### Setting the density of states near the Fermi level of ZrVW (Imma) through the biaxial strain in the (010) plane

The aim here is to find the biaxial strain in the (010) plane that gives ZrVW (Imma) a density of states near the Fermi level of 1.29 states/eV per atom within 0.01 states/eV per atom. All calculations were done with PBE in GPAW. Only -1.2, 0, +1.2 and +2.4 % can be used as settings.

A first run at 0 % results in 1.20 states/eV per atom. The result falls short of the target, but from one run I cannot tell whether to increase or decrease the setting. A second run at -1.2 % gives 1.16 states/eV per atom. Drawing a straight line through the two most recent results puts the target at roughly +2.7 %. The nearest setting I can use is +2.4 %. It gives 1.28 states/eV per atom. This is within the tolerance of the target, so I stopped the search here.

All runs discussed above are listed in the table that follows, from first to last.

```
strain (%)  DOS within 0.2 eV of the Fermi level (states/eV per atom)
0                                                                1.20
-1.2                                                             1.16
2.4                                                              1.28
```